We search 9 sheets that contain tantalum for one with a work function of 4.48 eV, within 0.04 eV. Each candidate is calculated in turn with PBE in GPAW 26.7.0. Here are the mean nearest-neighbour distances of the candidates, from calculations done before.

```
candidate   mean nearest-neighbour distance (Å)
ZrTaMoS6                                 2.4822
TaRhTe4                                  2.7040
Ta3WS8                                   2.4526
Ta4TeSe                                  2.8203
ZrTaMoTe6                                2.7922
Ta3Se4S2                                 2.5342
TaNb2Te6                                 2.7872
Ta2PdSe2S4                               2.4532
ZrTaMoSe6                                2.6060
```

In earlier results for sheets that contain tantalum, a larger mean nearest-neighbour distance usually came with a smaller work function. The search makes use of this.

First we calculate Ta3Se4S2 and obtain 4.84 eV. This is too high, so we go to a crystal with a larger mean nearest-neighbour distance: ZrTaMoSe6, whose mean nearest-neighbour distance is 2.6060 Å. It gives 5.00 eV. This goes against the rule of thumb, since ZrTaMoSe6 moved away from the target. The mean nearest-neighbour distance is clearly not the only factor, and the search goes on. We need a lower value, so we choose TaRhTe4 with its larger mean nearest-neighbour distance of 2.7040 Å. It gives 4.49 eV. This crystal meets the target of 4.48 eV, so the search stops after three runs.